Question: at which biaxial strain in the (001) plane does the density of Ga2AsP (P-4m2) reach 4.758 g/cm³, within 0.010 g/cm³? Calculations with LDA in SIESTA answer it. Runs are possible only at -2, -1, 0, +1 and +2 %.

We start at +1 % and get 4.777 g/cm³.

The value so far is too high. Since stretching a crystal usually lowers its density, the next run uses +2 %. It gives 4.728 g/cm³. No setting reaches 4.758 g/cm³ within the tolerance. +1 % and +2 % are neighbours, and their results bracket the target, but neither lies within the tolerance. The closest is +1 %, with 4.777 g/cm³. A straight line between the two results reaches 4.758 g/cm³ at about +1.4 %.